Question: which of 14 films with (010) faces has an ionisation energy of 5.35 eV, within 0.10 eV? Method: PBEsol in SIESTA 5.4.2, one candidate per run.

The band gaps of the candidates come from earlier calculations. They are as follows.

```json
[
  {"candidate": "ZrO2(010)", "crystal structure": "Pnma", "film": "8.0 Å", "band gap (eV)": 4.58},
  {"candidate": "Li2TaNbO6(010)", "crystal structure": "Amm2", "film": "9.8 Å", "band gap (eV)": 3.00},
  {"candidate": "Ta2O5(010)", "crystal structure": "Pmmn", "film": "13.0 Å", "band gap (eV)": 0.78},
  {"candidate": "GaIn2BiSb2(010)", "crystal structure": "Imm2", "film": "9.2 Å", "band gap (eV)": 0.34},
  {"candidate": "Mg2SiO4(010)", "crystal structure": "Pbam", "film": "8.8 Å", "band gap (eV)": 3.69},
  {"candidate": "Sc3GaIn2N6(010)", "crystal structure": "C2/m", "film": "9.6 Å", "band gap (eV)": 0.69},
  {"candidate": "AlAsN2O(010)", "crystal structure": "Cc", "film": "11.6 Å", "band gap (eV)": 2.12},
  {"candidate": "Ga2Se3(010)", "crystal structure": "Cc", "film": "5.8 Å", "band gap (eV)": 1.39},
  {"candidate": "HfO2(010)", "crystal structure": "P2_12_12", "film": "10.3 Å", "band gap (eV)": 2.89},
  {"candidate": "Mg2ZnHgSe4(010)", "crystal structure": "Cm", "film": "6.3 Å", "band gap (eV)": 2.23},
  {"candidate": "CoAs2(010)", "crystal structure": "P2_1/c", "film": "11.6 Å", "band gap (eV)": 0.15},
  {"candidate": "ZrHfSeO3(010)", "crystal structure": "–", "film": "10 Å, Se at the surface", "band gap (eV)": 1.89},
  {"candidate": "CaF2(010)", "crystal structure": "Pmc2_1", "film": "4.2 Å", "band gap (eV)": 5.88},
  {"candidate": "ZrS2(010)", "crystal structure": "P2_1/c", "film": "12.7 Å", "band gap (eV)": 0.69}
]
```

Earlier results for films with (010) faces show that a larger band gap mostly goes with a higher ionisation energy. This guides the choice of candidates.

1. The first candidate is CaF2(010). Its ionisation energy comes out at 8.41 eV.
2. This is too high. A crystal with a smaller band gap is next: AlAsN2O(010), with 2.12 eV. It gives 6.34 eV.
3. Linear estimate from the last two results: band gap of about 0.32 eV. Nearest remaining candidate: GaIn2BiSb2(010), at 0.34 eV. Result: 4.20 eV.
4. A straight line through the last two results puts the target at a band gap of about 1.30 eV. Of the candidates left, Ga2Se3(010) comes nearest, with 1.39 eV. It gives 5.46 eV.
5. A linear estimate from the last two results gives a band gap of about 1.30 eV. The closest remaining candidate is Ta2O5(010), at 0.78 eV. The result is 5.39 eV.

The crystal meets the target. No further candidates are needed.